Finding a crystal with a wanted band gap among films that contain magnesium

Among 9 films that contain magnesium, I looked for one with a band gap of 2.65 eV, within 0.10 eV, calculating the band gap with PBEsol in VASP 6.6.1 for one candidate at a time.

The following table gives the mean nearest-neighbour distance of the candidates, taken from earlier calculations.

| candidate | crystal structure | film | mean nearest-neighbour distance (Å) |
|---|---|---|---|
| MgCuSb(110) | half-Heusler | 10.9 Å | 2.6146 |
| Mg5Pb(10-10) | P-62m | 19.3 Å | 3.1404 |
| MgWO4(001) | P2/c | 7.4 Å | 1.8501 |
| Mg3ZnCd2Te6(010) | Cm | 20.4 Å | 2.7135 |
| Mg3ZnCuO5(100) | – | 9 Å, Cu at the surface | 1.9728 |
| Mg4ZnO5(110) | I4/m | 9.4 Å | 2.0162 |
| MgZn2CdTe4(010) | Cm | 4.4 Å | 2.6087 |
| CaMg2Bi2(0001) | P-3m1 | 15.2 Å | 2.9438 |
| MgTa2O6(001) | P4_2/mnm | 13.8 Å | 1.9276 |

The search was guided by a trend seen in earlier results for films that contain magnesium, namely that a larger mean nearest-neighbour distance mostly comes with a smaller band gap.

The first calculation, for Mg3ZnCd2Te6(010), gave 1.62 eV. The result being too low, the next candidate was Mg4ZnO5(110), which has a smaller mean nearest-neighbour distance (2.0162 Å). It gave 2.40 eV. To bring the value up, the next crystal needed a smaller mean nearest-neighbour distance. I took MgTa2O6(001), with 1.9276 Å, and the result was 2.63 eV. This crystal is therefore the one sought, found after three runs.